**Finding the biaxial strain in the (0001) plane that gives AlSb (wurtzite) a wanted band gap**

At which biaxial strain in the (0001) plane does the band gap of AlSb (wurtzite) reach 0.530 eV, within 0.020 eV? To answer this, calculations with PBEsol in VASP are run at several settings. The settings available for the runs are limited to 0, +0.8, +1.6 and +2.4 %.

The first run, at 0 %, gives 0.951 eV. The first run already used a setting at one end of the available range, and its value came out too high. Only settings on one side of it are therefore left to try, so the search moves on to +0.8 %, which gives 0.836 eV.

The linear estimate based on the two most recent runs is about +2.93 %. Since +2.4 % is the nearest setting available, we calculate there and find 0.525 eV. With this result inside the tolerance, the search stops, having taken three runs in total.